The aim is a mean nearest-neighbour distance of 2.3906 Å for SiGe (I-4m2), within 0.0006 Å, by changing the strain along [110] under uniaxial stress. Each setting was calculated with PBEsol, using VASP 6.6.1. One thing to be aware of is that the setting cannot be varied freely. Runs are possible at 0, +1, +2 and +3 % and at no other values.

Starting at +2 %, the value is 2.3981 Å. The current result is too high, and stretching a crystal usually moves its atoms apart. Putting those two together, the next setting to try was +1 %. It gave 2.3942 Å. A linear estimate from the last two runs suggests +0.1 %. I ran the nearest available setting, 0 %, and got 2.3906 Å. That is close enough to 2.3906 Å, so no further runs were needed.